### Control of the mean nearest-neighbour distance of FeSi (P2_13) by way of the pressure

The aim is to find the pressure at which FeSi (P2_13) has a mean nearest-neighbour distance of 2.220 Å, to within 0.001 Å. Each run uses LDA in SIESTA 5.4.2. No setting other than 0, 4, 8 and 12 GPa is available for a run.

The first run, at 0 GPa, gives 2.245 Å. The current result is too high, and pressure usually brings the atoms closer together. This points to 8 GPa as the next setting. The run there gives 2.228 Å. The last two runs, joined by a straight line, meet the target near 11.8 GPa. Of the available settings, 12 GPa is closest. It gives 2.220 Å. The search ends here, after three runs. The result is within the tolerance.